The task is to pick from 8 crystals that contain tin the one whose refractive index is 2.04, to within 0.02. Each candidate in turn is calculated with r2SCAN+D3(BJ)-ATM, using the unnamed plane-wave code. We already know the minimum direct gaps from earlier calculations. They are:

```
candidate	structure	minimum direct gap (eV)
SnO2	I-42d	2.91
Zn2SiSnO6	R3	2.92
SnO2	Pbcn	2.14
TiSnO4	I-4m2	3.15
HfSnO4	F-43m	4.46
ZnSnO3	R3c	2.05
Hf2SiSnO8	I-4m2	4.23
TiSnO4	I4_1md	2.21
```

Among crystals that contain tin, those with a larger minimum direct gap mostly have a lower refractive index, according to earlier results. The search follows this.

The first candidate is Hf2SiSnO8. Its refractive index comes out as 2.00. This lies below the target. We move to a smaller minimum direct gap and pick Zn2SiSnO6 (2.92 eV). It gives 2.01. The result falls short of the target, so a smaller minimum direct gap is needed. SnO2 (I-42d) has 2.91 eV and gives 1.68. The rule of thumb failed for SnO2 (I-42d). Its result is further from the target, so minimum direct gap is not the whole story. The search continues. Since the value is too low, the next candidate has a smaller minimum direct gap. That is SnO2 (Pbcn), with 2.14 eV. Its result is 2.05. So this crystal is the one. The search took four runs.